# Hunting through potassium vacancies for a target defect formation energy

Which of 12 potassium vacancies has a defect formation energy of 3.54 eV, within 0.10 eV? I calculated the defect formation energy with MACE-MPA-0 in MACE 0.3.16, one candidate at a time.

Before choosing, it helps to look at the outward shift of the neighbours of the candidates, which earlier calculations have already supplied. The table below gathers them.

```
candidate	crystal structure	defect	mean outward shift of neighbours (Å)
KNbO3	Amm2	K vacancy, cell of 29 atoms	0.03
K3BrCl2	P-6m2	K vacancy (next to 6 Cl), cell of 23 atoms	0.21
K2TaNbO6	Fm-3m	K vacancy, cell of 29 atoms	0.02
CsKBr2	R-3m	K vacancy, cell of 27 atoms	0.33
KBrO3	R3m	K vacancy, cell of 44 atoms	0.22
KFe2As2	I4/mmm	K vacancy, cell of 24 atoms	-0.03
KMgAs	Pmmn	K vacancy, −3% biaxial strain in the (100) plane, cell of 23 atoms	-0.05
K2S	antifluorite	K vacancy, cell of 23 atoms	0.14
K2NbSbO6	Pmm2	K vacancy, cell of 39 atoms	0.04
KLuS2	R-3m	K vacancy, cell of 27 atoms	0.02
KSnAs	P6_3mc	K vacancy, cell of 23 atoms	0.00
KHgSb	P6_3/mmc	K vacancy, cell of 23 atoms	0.00
```

For potassium vacancies, earlier results show a clear tendency: a larger outward shift of the neighbours mostly comes with a higher defect formation energy. I let this guide the choice.

I started with the K vacancy in KNbO3, which gives 3.67 eV. The value is too high, so the next candidate has a smaller outward shift of the neighbours: the K vacancy in K2TaNbO6, at 0.02 Å, giving 3.59 eV. So this is the crystal the search was meant to find.